### Candidate search for a specified lattice parameter a among crystals with the zinc-blende structure

Among 12 crystals with the zinc-blende structure, a crystal with a lattice parameter a of 5.5935 Å, within 0.1000 Å, was sought. Candidates were calculated one after another using r2SCAN in GPAW.

The candidates and their known mean atomic mass were as follows.

```
candidate  mean atomic mass (u)
TlBr                      142.1
SnSb                      120.2
GeSn                       95.7
BN                         12.4
HgS                       116.3
NbN                        53.5
GaN                        41.9
TaN                        97.5
TlSe                      141.7
AlN                        20.5
InN                        64.4
CaTe                       83.8
```

Among crystals with the zinc-blende structure, a higher mean atomic mass had mostly gone with a larger lattice parameter a in earlier results, and the choice was guided by this.

The first candidate was BN, with a lattice parameter a of 3.6088 Å. Being too low, the value called for a crystal with a higher mean atomic mass. CaTe, at 83.8 u, was chosen and gave 7.0848 Å. A straight line through the last two results gave about 53.2 u for the mean atomic mass at the target. The candidate left closest to this was NbN, at 53.5 u, and it gave 4.7381 Å. A straight line through the last two results put the target at a mean atomic mass of about 64.5 u. Of the remaining candidates, InN came nearest, with 64.4 u, and it gave 4.9953 Å. Outcome of the search: no match. Following the results and the rule used to choose candidates, the mean atomic mass of the wanted crystal was expected to lie between 64.4 u and 83.8 u. No untried candidate was in that window. The closest value, 4.9953 Å, came from InN.